### Biaxial strain in the plane normal to [111] needed for CdS (zinc blende) to reach a target volume per atom

For CdS (zinc blende), the biaxial strain in the plane normal to [111] was sought at which the volume per atom equalled 24.93 Å³ to within 0.02 Å³. All runs used PBEsol in the unnamed plane-wave code. The calculations could be set up at -0.83, 0, +0.42 and +0.83 % and at no other settings.

A first calculation at -0.83 % returned 24.47 Å³. The last result was too low. The next setting, +0.42 %, was chosen on the side indicated by the fact that stretching a crystal usually gives it more volume. It gave 24.81 Å³. By linear estimate from the two latest runs, the target lay near +0.86 %. The next run used +0.83 % and gave 24.92 Å³. This was within the tolerance, and the search ended after three runs.